This search finds the share of P replaced by As for which the lattice parameter b of AlGa2In2P5 (Cm) equals 3.970 Å within 0.008 Å. Calculations: PBEsol, VASP 6.6.1. Calculations exist for 0, 40, 60, 80 and 100 % and for no other settings.

We start at 100 %. The result is 4.122 Å.

After a first run at the end of the range that came out too high, only one direction is left. 80 % gives 4.085 Å.

A straight line through the last two points gives about 18 %. The nearest available setting is 0 %. It yields 3.965 Å.

The result meets the tolerance. We stop here.

The following table gives every run in sequence.

| share replaced (%) | b (Å) |
|---|---|
| 100 | 4.122 |
| 80 | 4.085 |
| 0 | 3.965 |